**The strain normal to the plane of Mg2Zn5CdO8 (Cm) as a function of biaxial strain in the (001) plane**

For Mg2Zn5CdO8 (Cm), we seek the biaxial strain in the (001) plane at which the strain normal to the plane comes to 0.5 % within 0.1 %, using MACE-MPA-0 calculations in MACE 0.3.16. Calculations are available only at -1, -0.5, +0.5 and +1 %, so the answer must be chosen from these settings.

The search begins at −1 % with a value of 1.1 %.

Because a crystal that is stretched in a plane usually gets thinner across it, a value that is too high calls for a move to −0.5 %. That setting gives 0.6 %. This meets the target of 0.5 % within the tolerance, and no further runs are needed.